This search asks which of 16 crystals that contain fluorine has a mean nearest-neighbour distance of 2.171 Å, within 0.020 Å. We calculate the mean nearest-neighbour distance with SevenNet-0 in SevenNet, one candidate at a time.

The mean atomic mass is available in advance for every candidate and appears in the table below.

| candidate | structure | mean atomic mass (u) |
|---|---|---|
| BeF2 | fluorite | 15.67 |
| Cu6I3Br2F | P31m | 78.40 |
| ZrNF | half-Heusler | 41.41 |
| CaHfO2F2 | R3m | 48.09 |
| LiGaF4 | R-3m | 25.44 |
| CaZnF4 | P4/mmm | 30.24 |
| KFeF3 | cubic perovskite | 30.39 |
| SrCaF4 | P4/mmm | 33.95 |
| Na5LiF6 | P-3m1 | 19.66 |
| CsNaPb2F6 | R3 | 68.43 |
| CaF2 | fluorite | 26.02 |
| BaAlBO3F2 | P-62c | 32.64 |
| CsInPb2F6 | R3 | 77.61 |
| NaSbF6 | Fm-3m | 32.34 |
| Ag2F | CdI2 type | 78.25 |
| Na3Ag2F5 | Immm | 37.97 |

For crystals that contain fluorine, earlier results link a higher mean atomic mass to a larger mean nearest-neighbour distance in most cases, and the choice of the next candidate follows this trend. CsInPb2F6 comes first and gives a mean nearest-neighbour distance of 2.496 Å. Since the value is too high, we move to a lower mean atomic mass and calculate CaHfO2F2 (48.09 u), which yields 2.159 Å. With this result inside the tolerance, the search is complete.